For ZnSnO3 (R-3), the electron affinity depends on the thickness of a film with (0001) faces. This search finds the thickness of a film with (0001) faces that gives an electron affinity of 4.05 eV, within 0.06 eV. The calculations are done with WC in SIESTA 5.4.2. PBE was used for an earlier relaxation of the crystal structures. The available settings are limited to 4.8, 9.5, 14.3 and 19.1 Å.

A first calculation is made at 19.1 Å. It returns 5.23 eV. The first run used the setting at one end of the range, and its value is too high. Only settings on one side of it remain. The next run uses 14.3 Å. It gives 5.09 eV.

The last step went in the right direction but not far enough. The next run goes further, to 4.8 Å. It gives 4.08 eV. This meets the tolerance. The workflow ends the search.